Among 16 crystals that contain gallium, we seek a density of 4.698 g/cm³, allowing a deviation of 0.200 g/cm³. Calculations with PET-OMat-S in UPET 0.3.1 proceed one candidate at a time.

The following table lists the mean atomic mass of each candidate, which is known beforehand.

| candidate | mean atomic mass (u) |
|---|---|
| Sc6Al3Ga2InN12 (P-1) | 32.21 |
| Al5Ga3Au4 (P-42m) | 94.33 |
| Ga6Sb2AsP3 (P1) | 69.14 |
| ScGaB2N4 (I-4) | 24.04 |
| La2GaIn (P4/mmm) | 115.59 |
| Nb3Ga2 (P4/mbm) | 83.63 |
| La4Ga2N5 (C2/m) | 69.56 |
| Ga4PN3 (Amm2) | 43.99 |
| Ga2O3 (C2/m) | 37.49 |
| ScGaN2 (R-3m) | 35.67 |
| AlGa3In2N6 (P31m) | 45.82 |
| Al2Ga2As3P (Fmm2) | 56.14 |
| Al2GaAs3 (P3m1) | 58.08 |
| Ga8Sb7P (P3m1) | 90.07 |
| AlGa4P5 (R3m) | 46.07 |
| Al3GaPd2 (Fmm2) | 60.58 |

Among crystals that contain gallium, a higher mean atomic mass mostly goes with a higher density, as earlier results show. The search uses this relation to choose its candidates.

For ScGaN2, our first candidate, the calculation yields 5.551 g/cm³.

We are above the target and move to ScGaB2N4, whose mean atomic mass of 24.04 u is lower. This gives 4.564 g/cm³.

With this crystal the search reaches its goal. It takes two runs in all.